Runs with LDA in SIESTA 5.4.2 are used to find the share of Sc replaced by Zr at which ScRuP (P-62m) reaches a lattice parameter c of 3.6339 Å. A deviation of up to 0.0090 Å is accepted. We can run at 0, 33.3, 66.7 and 100 %. No other settings are possible.

At 66.7 %, the first run yields 3.7020 Å. Too high so far. To find the direction, we try 33.3 %. The result is 3.6391 Å. This falls within the tolerance of the target value, 3.6339 Å. The search ends after two runs.